**Finding the biaxial strain in the (0001) plane at which AlP (wurtzite) reaches a target mean nearest-neighbour distance**

We want the biaxial strain in the (0001) plane at which AlP (wurtzite) has a mean nearest-neighbour distance of 2.3356 Å. A tolerance of 0.0020 Å is allowed. The runs use PBEsol in Quantum ESPRESSO 7.5. Runs are possible only at -2.25, -1.5, -0.75 and 0 %.

First run: 0 %. Result: 2.3650 Å. The value so far is too high. Since stretching a crystal usually moves its atoms apart, the next setting is -0.75 %. It gives 2.3545 Å. A straight line through the last two runs reaches the target at about -2.10 %. The nearest available setting is -2.25 %. It gives 2.3344 Å. The result lies within the tolerance, so the search is over.

The table sums up the runs. The rows follow the order of calculation.

```
strain (%)  mean nearest-neighbour distance (Å)
0                                        2.3650
-0.75                                    2.3545
-2.25                                    2.3344
```